The aim is to find the pressure at which the basal-plane product of resistivity and mean free path of VB2 (P6/mmm) comes to 7.417 ×10⁻¹⁶ Ω m², within 0.010 ×10⁻¹⁶ Ω m², using LDA calculations in VASP 6.6.1. The accessible settings are limited to 0, 5, 10 and 15 GPa, and no intermediate values can be run.

Starting at 0 GPa, the result is 7.474 ×10⁻¹⁶ Ω m².

With the first run at the end of the available range and its result too high, all remaining candidates lie on one side. 5 GPa is tried next and gives 7.417 ×10⁻¹⁶ Ω m². This meets the target of 7.417 ×10⁻¹⁶ Ω m² within the tolerance, and no further runs are needed after two runs.